Target: a density of 5.935 g/cm³ for Ti5SnN6 (C2/m), within 0.020 g/cm³. Parameter: biaxial strain in the (001) plane. Method: PET-MAD-S 1.6 in UPET 0.3.1. Permitted settings for the runs: 0, +1.5, +3 and +4.5 %.

At 0 %, the calculated value is 6.068 g/cm³. So far the value is too high. It is known that stretching a crystal usually lowers its density. The next setting is therefore +1.5 %, which gives 5.948 g/cm³. This is within the tolerance, and the search ends.